## Identifying a crystal with a set substitution energy among indium-doped crystals

The aim is a substitution energy of 1.077 eV (within 0.100 eV) among 12 indium-doped crystals. PET-OMat-S calculations in UPET 0.3.1 treat one candidate at a time. Previously calculated values of the change in volume per atom for all candidates are collected in the table that follows.

```
candidate   crystal structure                      defect  change in volume (%)
Li2Mg2BiAs              P-4m2  In-doped, cell of 24 atoms                 1.908
Al                     I4/mmm  In-doped, cell of 36 atoms                 1.984
Si14GePb                P-42m  In-doped, cell of 32 atoms                 1.950
NbCrMo2N4               P-6m2  In-doped, cell of 32 atoms                 4.942
GaAlP2                    R3m  In-doped, cell of 28 atoms                 1.669
Mg3Pb3SeS5               P3m1  In-doped, cell of 48 atoms                -0.723
ZnCd2S3                  P3m1  In-doped, cell of 24 atoms                 0.789
La2CuAgSi2              P-6m2  In-doped, cell of 24 atoms                 0.992
TiRuO4                   Cmmm  In-doped, cell of 24 atoms                 3.240
CdSe              zinc blende  In-doped, cell of 32 atoms                 0.516
ZnAlGaO4                 Imma  In-doped, cell of 28 atoms                 3.736
ZnGaAu                  P-62m  In-doped, cell of 27 atoms                 2.582
```

Among indium-doped crystals, a larger change in volume per atom has mostly gone with a higher substitution energy in earlier results. The choice of candidates follows this trend.

For In-doped Al, the first candidate, the calculated substitution energy is 0.736 eV. Next is In-doped ZnGaAu, whose change in volume per atom of 2.582 % is larger. Its result is 1.080 eV. With this, the crystal sought is found after two runs.